Goal: a mean nearest-neighbour distance of 2.0438 Å (within 0.0008 Å) for FeRuBi2O6 (C2/m), to be reached by adjusting the pressure. All runs used PET-OMat-S in UPET 0.3.1. The runs were limited to 0, 1.5, 3 and 4.5 GPa. No other settings were possible.

The series began at 0 GPa, with a result of 2.0498 Å.

Since the value was too high and pressure usually brings the atoms closer together, the setting was moved to 1.5 GPa. That run gave 2.0443 Å.

This result was close enough to the target of 2.0438 Å, within the tolerance, and the search was finished.